For YTaO4 (P-4m2), the pressure was varied to bring the volume per atom to 10.909 Å³, within 0.020 Å³. Each run was an r2SCAN+SOC calculation in the unnamed plane-wave code. Calculations could be done only for the settings 0, 3, 6 and 9 GPa, and no values between or beyond these were available.

At 3 GPa, the first calculation gave 11.211 Å³.

At this point the value was too high. From physics, pressure lowers the volume per atom. Following this, 9 GPa was run next and gave 10.905 Å³.

As this was close enough to 10.909 Å³, the search was finished.